The question addressed here is which biaxial strain in the (0001) plane brings the volume per atom of In2CuSnO6 (P-6m2) to 12.949 Å³, to within 0.008 Å³, and it is answered by a series of MACE-MPA-0 calculations with MACE. Only the settings -1.5, -1, -0.5 and 0 % are admissible in the runs, which means that the search proceeds over these values alone.

The first run, at -1.5 %, gives 12.784 Å³. As the current result is too low and stretching a crystal usually gives it more volume, the search continues on the side this indicates, with -0.5 %. That run gives 12.893 Å³. A linear estimate based on the two latest runs puts the target near +0.01 %. Running at 0 %, the nearest available setting, we obtain 12.950 Å³. The result therefore agrees with the target of 12.949 Å³ within the tolerance, and no further runs are needed.